**Finding the pressure that gives Al3Cu2Ru5 (P2/m) a desired lattice parameter b**

We want to find the pressure at which Al3Cu2Ru5 (P2/m) has a lattice parameter b of 2.9305 Å, to within 0.0040 Å, using PW91 calculations in SIESTA. Calculations are available only at the following settings: 0, 5, 10, 15 and 20 GPa.

A first calculation at 0 GPa yields 2.9949 Å.
The value so far is too high. Since pressure usually shortens the lattice parameters, the next setting to try is 10 GPa, which gives 2.9556 Å.
A straight line through the last two runs reaches the target at about 16.4 GPa. The nearest available setting is 15 GPa, which gives 2.9325 Å.
This is close enough to 2.9305 Å to end the search, which took three runs in total.